## Determination of the biaxial strain in the (001) plane that gives MgZnSe2 (P-4m2) a prescribed mean nearest-neighbour distance

The mean nearest-neighbour distance of MgZnSe2 (P-4m2) depends on the biaxial strain in the (001) plane. The setting at which it reaches 2.504 Å, within 0.001 Å, is located here by calculations with r2SCAN in VASP. It should be understood that results can be obtained solely at 0, +0.75, +1.5 and +2.25 %.

The initial run is made at 0 %. It gives 2.493 Å. The value obtained so far is too low. Since stretching a crystal usually moves its atoms apart, the next run is made at +1.5 %, which gives 2.504 Å. This result agrees with the target of 2.504 Å within the tolerance, and the search ends after two runs.